At which share of Se replaced by S does the formation energy of SiGeSn2Se8 (single layer) reach -0.2487 eV/atom, within 0.0200 eV/atom? This question is answered by calculations with PBEsol+D3(BJ) in SIESTA 5.4.2. The setup permits calculations at 0, 25, 50, 75 and 100 %, and no other values can be chosen.

The run at 0 % serves as a starting point and gives -0.1701 eV/atom. An initial value above the target, obtained at the limit of the range, left settings on only one side to try. Next was 50 %: -0.3366 eV/atom. A straight line through the last two runs reaches the target at about 24 %. The nearest available setting is 25 %, which gives -0.2479 eV/atom. This result lies within the tolerance of the target, and the search ends here.